Target band gap of Na2Sb2TeSe3 (Pm): scan over biaxial strain in the (001) plane

We searched for the biaxial strain in the (001) plane that brought the band gap of Na2Sb2TeSe3 (Pm) to 1.29 eV, within 0.01 eV, using mBJ calculations in VASP 6.6.1. The calculations started from crystal structures that had been relaxed with PBEsol. Runs could be carried out only at -3, -2, -1 and 0 %.

At 0 %, the first calculation gave 1.18 eV.

The opening run sat at one end of the range of settings, and its result was too low. That left settings on one side only, and the run at -1 % that followed gave 1.24 eV.

A linear estimate from the last two runs put the target at about -1.8 %, so we ran at -2 %, the closest setting available. It gave 1.29 eV.

This was within the tolerance, and the search ended there.

The table below lists all runs described above, in the order in which they were made.

```
strain (%)  band gap (eV)
0                    1.18
-1                   1.24
-2                   1.29
```